Calculations with AM05 in SIESTA are used to find the pressure for which CdTe (zinc blende) attains a volume per atom of 34.3 Å³, to within 0.1 Å³. The settings considered here are restricted to 0, 1, 2, 3 and 4 GPa.

The first run, at 0 GPa, yields 35.2 Å³. It is known that pressure lowers the volume per atom. With the current value too high, the calculation was therefore repeated at 2 GPa, which yielded 33.6 Å³. A linear estimate from the last two runs places the target near 1.1 GPa. The closest setting available is 1 GPa, and it yields 34.3 Å³. This lies within the tolerance, and the search was concluded after three runs.